Finding a suitable volume per atom among crystals that contain sulfur

The question was which of 10 crystals that contain sulfur would reach a volume per atom of 17.31 Å³, to within 0.40 Å³. To answer it, the volume per atom was calculated for one candidate after another with PBEsol, using Quantum ESPRESSO 7.5. The mean atomic mass of each candidate was already known and is listed in the following table.

```
candidate	mean atomic mass (u)
Ti2FeS4 (spinel)	40.0
ZnCr4FeS8 (F-43m)	41.8
In2SeS2 (Imm2)	74.5
AlPb2PS6 (Fm-3m)	66.5
NbS (zinc blende)	62.5
Cd4TeSeS2 (R3m)	90.0
K6InAuS4 (R-3)	56.2
ZnCd3Se2S2 (Cm)	78.1
Na3S2O (P3)	24.8
Sc4Se3S (Pm-3m)	56.1
```

Since earlier results for crystals that contain sulfur mostly paired a higher mean atomic mass with a larger volume per atom, this was used to decide which candidate to try.

I started with Sc4Se3S, which gave 18.98 Å³.

The value was too high. The next candidate therefore had a lower mean atomic mass: ZnCr4FeS8, with 41.8 u, which gave 17.08 Å³.

This matched the target of 17.31 Å³, and the search was stopped.